## Finding the biaxial strain in the (001) plane at which Al2Ga3InN6 (Cm) reaches a set in-plane stress

The aim is the biaxial strain in the (001) plane at which the in-plane stress of Al2Ga3InN6 (Cm) comes to 2.378 GPa, within 0.600 GPa. The runs use PBE in VASP. No setting other than -1.5, -0.75, +0.75 and +1.5 % can be run.

Starting at +1.5 %, the value is 5.309 GPa. It is known that more stretching needs more tensile stress. The value so far is too high, so the search continues with +0.75 %, which yields 2.733 GPa. The target is reached at +0.75 % with 2.733 GPa, after two runs in total.